**Finding a crystal with a given surface energy among films that contain indium**

One candidate at a time, the surface energy is calculated with PBE in VASP 6.6.1 until one of 10 films that contain indium gives 0.46 J/m² within 0.02 J/m². Mean nearest-neighbour distance of each candidate, from earlier calculations:

| candidate | crystal structure | film | mean nearest-neighbour distance (Å) |
|---|---|---|---|
| GaIn2SbAs2(010) | Imm2 | 19.6 Å | 2.59 |
| InAlN2(11-20) | P3m1 | 8.3 Å | 1.93 |
| In2Sb3(10-11) | P-3m1 | 7.1 Å | 2.95 |
| Al2In3As4P(11-20) | R3m | 4.2 Å | 2.49 |
| Al2InAs3(010) | Imm2 | 18.7 Å | 2.50 |
| GaInAs2(11-20) | P3m1 | 8.4 Å | 2.52 |
| GaIn2Sb3(100) | I-4m2 | 9.2 Å | 2.78 |
| AlInCu2O4(010) | C2/m | 4.6 Å | 1.86 |
| InN(001) | rock salt | 7.1 Å | 2.33 |
| GaIn4As5(100) | Imm2 | 8.6 Å | 2.59 |

The choice of candidate relies on earlier results for films that contain indium, in which a larger mean nearest-neighbour distance mostly came with a lower surface energy.

Starting with InAlN2(11-20), the surface energy comes out as 1.29 J/m².

Since the value is above the target, GaIn2Sb3(100) follows, with its larger mean nearest-neighbour distance of 2.78 Å. It gives 0.37 J/m².

Being below the target, this result points to a crystal with a smaller mean nearest-neighbour distance. GaIn2SbAs2(010), whose mean nearest-neighbour distance is 2.59 Å, gives 0.47 J/m².

That matches the target within tolerance. The search ends with this crystal.